Which pressure puts the mean nearest-neighbour distance of AlCd3Ni3As (Pmm2) at 2.5954 Å, within 0.0020 Å? Calculations with PET-OMat-S in UPET settle it. Runs are only available at 0, 2.5, 5 and 7.5 GPa.

Starting at 0 GPa: 2.6154 Å. The value is too high, and since pressure usually brings the atoms closer together, the next run uses 2.5 GPa. It gives 2.6045 Å.

A linear estimate from the last two runs points to about 4.6 GPa, so I ran the nearest setting, 5 GPa: 2.5941 Å. 2.5941 Å at 5 GPa is close enough to 2.5954 Å. That took three runs.